This section searches for the pressure that brings the density of LaClO (P4/nmm) to 5.674 g/cm³, to within 0.010 g/cm³, using PBEsol calculations in VASP 6.6.1. Only the settings 0, 1.5, 3 and 4.5 GPa are available for runs.

A first run is made at 0 GPa. It gives 5.578 g/cm³.

It is known that pressure raises the density. As the value obtained so far is too low, the search moves to 3 GPa, and the result there is 5.773 g/cm³.

A straight line through the last two runs reaches the target at about 1.5 GPa. The nearest available setting is 1.5 GPa, which gives 5.679 g/cm³.

This is close enough to the target to fall within the tolerance, and the search finishes with three runs.